Which of 12 crystals that contain hafnium has a density of 6.658 g/cm³, within 0.300 g/cm³? To answer this, we calculate the density with PBEsol in Quantum ESPRESSO 7.5, one candidate at a time. The following table lists the candidates together with their mean atomic mass, which is already known.

\begin{tabular}{lrr}
\hline
candidate & structure & mean atomic mass (u) \\
\hline
MgHfAl4N6 & Cm & 33 \\
ZrHf2TaN4 & P3m1 & 86 \\
YScHf2O7 & C2 & 55 \\
Hf3TiNi4Si4 & P-43m & 78 \\
Hf2NbWC4 & C2/m & 85 \\
BaCaZrHfO6 & I-4 & 54 \\
Hf4NiPt3Ge4 & R3m & 137 \\
SrCaHf2O6 & Amm2 & 58 \\
Hf3VN4 & Pmmm & 80 \\
Hf3Ti3Si4 & Amm2 & 79 \\
HfZnCdSnO6 & R3 & 57 \\
HfMo2 & cubic Laves & 123 \\
\hline
\end{tabular}

Earlier results for crystals that contain hafnium show that those with a higher mean atomic mass mostly have a higher density, and this guides the choice of candidates. The search starts with MgHfAl4N6, which gives 4.764 g/cm³. Below the target: a higher mean atomic mass is needed, and BaCaZrHfO6, at 54 u, gives 6.605 g/cm³. Since the result lies within the tolerance of the target, this is the crystal we were searching for.